The aim is to find the pressure at which the mean nearest-neighbour distance of Y2CdSe4 (P3m1) reaches 2.6840 Å, within 0.0010 Å. This is determined by a series of SevenNet-0 calculations in SevenNet 0.13.0. Calculations are available only at the following settings: 0, 0.5, 1 and 1.5 GPa.

Starting at 0 GPa, one obtains 2.6872 Å.
So far the value is too high. It is known that pressure usually brings the atoms closer together. The search therefore moves to 0.5 GPa, and the result is 2.6807 Å.
The search ends without a setting that satisfies the tolerance. Between the neighbouring settings 0 GPa and 0.5 GPa the result passes the target of 2.6840 Å, but neither is close enough. The best available is 0 GPa, at 2.6872 Å. Linear interpolation places the target at about 0.25 GPa.